Dependence of the lattice parameter c of In2BiSb (P4mm) on share of In replaced by Al

The share of In replaced by Al at which the lattice parameter c of In2BiSb (P4mm) reaches 4.9023 Å, within 0.0300 Å, is sought by calculations with PBE+D3(BJ) in GPAW 26.7.0. Only the settings 0, 25, 50 and 75 % are available for runs.

The search is started at 25 %, where 4.8355 Å is obtained. This is too low, and one run does not show which way to go, so a second run is made at 50 %. It gives 4.9020 Å. The target of 4.9023 Å is thereby met within the tolerance. No further runs are needed.